Among films with (11-20) faces, one crystal with the wanted ionisation energy

One at a time, 15 films with (11-20) faces are examined with PW91 in GPAW 26.7.0 to find a crystal whose ionisation energy comes to 5.329 eV, within 0.080 eV. Relaxation of the crystal structures preceded these calculations and was carried out with PBE.

The following table gives the band gap for every candidate, taken from earlier calculations.

```
candidate            crystal structure                    film  band gap (eV)
AlIn2AsP2(11-20)                  P3m1                  10.4 Å            1.1
Ga2PN(11-20)                      P3m1                   3.6 Å            2.3
Al4Ga6Sb5As5(11-20)                  –  9 Å, As at the surface            0.8
Ga2S3(11-20)                      R-3c                   9.3 Å            0.7
Si3Ge4C(11-20)                    P3m1                   9.5 Å            0.3
ZnCdSeS(11-20)                    P3m1                   4.1 Å            2.7
Zn2TeSe(11-20)                     R3m                   8.4 Å            1.7
Li2TaSbO6(11-20)                   R-3                   5.2 Å            2.4
PdPtTe2(11-20)                     R3m                   4.0 Å            0.2
AlGa2Sb3(11-20)                   P3m1                   4.4 Å            1.2
ZnCd2Te3(11-20)                   P3m1                   9.2 Å            1.4
NaHClF(11-20)                      R3m                  10.2 Å            4.8
SrHfCO(11-20)                      R3m                   6.9 Å            0.8
InN(11-20)                    wurtzite                   9.0 Å            0.4
Al2Ga3Sb5(11-20)                     –  9 Å, Sb at the surface            0.8
```

The choice of candidates is guided by a trend seen in earlier results for films with (11-20) faces, in which a larger band gap is mostly accompanied by a higher ionisation energy.

For Al2Ga3Sb5(11-20), the first crystal examined, the result is 4.559 eV. With the value below the target, Zn2TeSe(11-20) is chosen for its larger band gap of 1.7 eV. Its result is 5.508 eV. Linear estimation gives a band gap of about 1.5 eV for the target. Among the candidates left, ZnCd2Te3(11-20) lies nearest at 1.4 eV, and its result is 5.359 eV. With this value close to 5.329 eV, the search has found its crystal after three runs.